We searched for the pressure that brought the density of MgAgAuSn (F-43m) to 9.576 g/cm³, to within 0.020 g/cm³, using PBE calculations in SIESTA. Only a fixed set of settings was available for the simulations: 0, 1.5, 3 and 4.5 GPa.

At 4.5 GPa, the starting point, the result was 9.735 g/cm³.

With the current value too high, the search drew on a basic fact: pressure raises the density. Following it, the next run was made at 3 GPa and gave 9.590 g/cm³.

This matched 9.576 g/cm³ closely enough, and the search was complete.